The aim is to locate the share of Ga replaced by In for which the density of Al2Ga3P5 (Cm) comes to 3.875 g/cm³ within 0.030 g/cm³, using PBEsol in VASP. The choice is restricted to 0, 33.3, 66.7, 83.3 and 100 %, since those are the only settings at which runs can be made.

Starting at 0 %, the calculation yields 3.430 g/cm³. The first run used the setting at the very end of the range, and its result was too low, so the search continued with the settings on the only side left, beginning with 66.7 %. It gave 3.787 g/cm³. A linear estimate from the last two results points to roughly 83 %. Running at 83.3 %, the nearest setting to that, gives 3.867 g/cm³. This is close enough to 3.875 g/cm³: 83.3 % gives 3.867 g/cm³, found in three runs.